Identifying a crystal of specified formation energy among crystals that contain zirconium

The task is to identify which of 10 crystals that contain zirconium has a formation energy of -3.74 eV/atom, within 0.10 eV/atom. The formation energy is calculated with r2SCAN in VASP 6.6.1, one candidate at a time. For each candidate, the volume per atom is available from earlier calculations. The values are as follows.

```
candidate,structure,volume per atom (Å³)
ZrHfB2,P4/mmm,14.4
Ba3ZrNb2O9,P4/mmm,14.1
ZrWSiGe,Pmm2,17.0
Zr2TiNbSi4,Pm,16.3
ZrRuSi,Pnma,16.1
ZrWSi4,P2,14.8
ZrHf2TiO2,C2/m,14.7
SrZrO3,P4/mbm,14.0
Zr3Hf2O10,C2/m,10.9
ZrO2,C2/m,14.9
```

For crystals that contain zirconium, earlier results indicate that the formation energy is mostly higher where the volume per atom is larger. This trend is used to choose the next candidate.

Starting with ZrRuSi, one obtains a formation energy of -0.99 eV/atom. As the result exceeds the target, the next candidate should have a smaller volume per atom. SrZrO3, at 14.0 Å³, is chosen and yields -3.63 eV/atom. The value is above the target. A smaller volume per atom is therefore sought, and Zr3Hf2O10 (10.9 Å³) is calculated next, giving -3.79 eV/atom. The search among the crystals is therefore complete, with this crystal meeting the target of -3.74 eV/atom.